### Finding the biaxial strain in the (110) plane that gives TaRu (P4/mmm) a chosen density

The question is which biaxial strain in the (110) plane brings the density of TaRu (P4/mmm) to 15.27 g/cm³ within 0.02 g/cm³. It is answered by runs with PET-OMAD-S in UPET. Results can be obtained at -1, 0, +1 and +2 % only.

A first calculation at 0 % yields 15.15 g/cm³. So far the value is too low. It is known that stretching a crystal usually lowers its density. This points to −1 % as the next setting. The result is 15.26 g/cm³. This is within the tolerance of the target. The search ends with two runs in total.